Finding the pressure at which ScAlN2 (P3m1) has a given lattice parameter c

Find the pressure for which the lattice parameter c of ScAlN2 (P3m1) equals 5.0817 Å, within 0.0300 Å. The calculations use r2SCAN and run in the unnamed plane-wave code. The allowed settings are 0, 5, 10, 15 and 20 GPa. We cannot run a calculation at any other setting.

Start with 0 GPa. The calculation returns 5.1665 Å.
We have a value that is too high. It is known that pressure usually shortens the lattice parameters. This points to 5 GPa as the next setting. That run gives 5.0909 Å.
This meets the target of 5.0817 Å within the tolerance. The search took two runs.